Minimum direct gap target across crystals that contain lead

Goal: among 11 crystals that contain lead, find one with a minimum direct gap of 1.52 eV, within 0.07 eV. Minimum direct gap is calculated one candidate at a time with PBE in Quantum ESPRESSO.

Earlier calculations supply formation energy for all candidates, listed below.

| candidate | formation energy (eV/atom) |
|---|---|
| ZrPb2O6 (C222) | -1.3781 |
| PbS (rock salt) | -0.5559 |
| Ca2TiPbO6 (Fm-3m) | -2.2458 |
| BaPbSO (R3m) | -1.5065 |
| ZnPb3Te3Se (R3m) | -0.3238 |
| CaSn2PbO6 (Amm2) | -1.7459 |
| CdPbTe2 (Pmn2_1) | -0.3395 |
| MgPbS2 (R3m) | -0.8739 |
| Sc2SnPbO6 (R3) | -2.4052 |
| Sn3Pb4Te7 (C2/m) | -0.3616 |
| SrPbO2 (P4/mmm) | -1.8707 |

The choice follows a trend seen before in crystals that contain lead. A higher formation energy there mostly means a smaller minimum direct gap.

1. Starting point CaSn2PbO6, result 2.23 eV.
2. Result too high. Next candidate MgPbS2, formation energy -0.8739 eV/atom, higher than before. Result 1.42 eV.
3. The result is below target, so ZrPb2O6, with a lower formation energy of -1.3781 eV/atom, is next. It gives 1.51 eV.

Match found after three runs: this is the crystal that was sought.